## Finding the biaxial strain in the (100) plane that gives CuAu2Sn3 (C2/m) a chosen volume per atom

For CuAu2Sn3 (C2/m), the volume per atom depends on the biaxial strain in the (100) plane. We look for the setting that gives 20.58 Å³, within 0.04 Å³, using PBEsol in VASP 6.6.1. Runs can only be made at -3.6, -2.4, -1.2 and 0 %.

A first calculation at 0 % gives 21.08 Å³.

Here the result is too high. Since stretching a crystal usually gives it more volume, we can tell where to look rather than guess. The next run uses -2.4 %, and it yields 20.58 Å³.

This is within the tolerance of the target, so the search ends after two runs.